Calculations with r2SCAN in GPAW 26.7.0 are performed on one candidate at a time to find which of 12 crystals that contain magnesium has a minimum direct gap of 5.8 eV, within 0.1 eV.

The mean nearest-neighbour distance of each candidate, known from earlier calculations, is listed in the following table.

<table>
<tr><th>candidate</th><th>structure</th><th>mean nearest-neighbour distance (Å)</th></tr>
<tr><td>MgC2</td><td>I4/mmm</td><td>1.565</td></tr>
<tr><td>MgSe</td><td>NiAs type</td><td>2.740</td></tr>
<tr><td>MgB2C2</td><td>Pnnm</td><td>1.721</td></tr>
<tr><td>Mg4Se3S</td><td>P-43m</td><td>2.512</td></tr>
<tr><td>Mg2Hg2SeS3</td><td>P3m1</td><td>2.519</td></tr>
<tr><td>Mg2TiSiO6</td><td>Cm</td><td>1.778</td></tr>
<tr><td>MgB2H8</td><td>P4_2nm</td><td>1.288</td></tr>
<tr><td>MgCuP</td><td>Pnma</td><td>2.462</td></tr>
<tr><td>MgSnPbS3</td><td>P3m1</td><td>2.793</td></tr>
<tr><td>Mg3ZnS4</td><td>P4/mmm</td><td>2.560</td></tr>
<tr><td>MgZnO2</td><td>P4/mmm</td><td>2.118</td></tr>
<tr><td>MgGe2TeO6</td><td>Fm-3m</td><td>2.067</td></tr>
</table>

Among crystals that contain magnesium, a larger mean nearest-neighbour distance has been found in earlier results to go mostly with a smaller minimum direct gap, and the selection was guided accordingly. Calculation of MgZnO2 as the first candidate yields 3.7 eV. This result is too low, so a crystal with a smaller mean nearest-neighbour distance is taken next: MgC2, with a mean nearest-neighbour distance of 1.565 Å. It gives 3.8 eV. To raise the result, a crystal with a smaller mean nearest-neighbour distance is selected: MgB2H8 (1.288 Å). Its calculation yields 5.8 eV. The target of 5.8 eV is reached by MgB2H8, which gives 5.8 eV.